### Finding the strain along [1-100] under uniaxial stress at which Re (hcp) reaches a target transverse strain

We want the strain along [1-100] under uniaxial stress at which Re (hcp) has a transverse strain of -0.44 %. A tolerance of 0.05 % is allowed. The runs use PBE in GPAW. The available settings are -1.6, -0.8, +0.8 and +1.6 %. No other values can be run.

We start at +0.8 %. The result is -0.23 %. The current result is too high. We know that a crystal that is stretched in one direction usually shrinks across it. So we move to +1.6 %. The result there is -0.45 %. Close enough. The search stops after two runs. For exactly -0.44 %, interpolation gives a setting of about +1.564 %.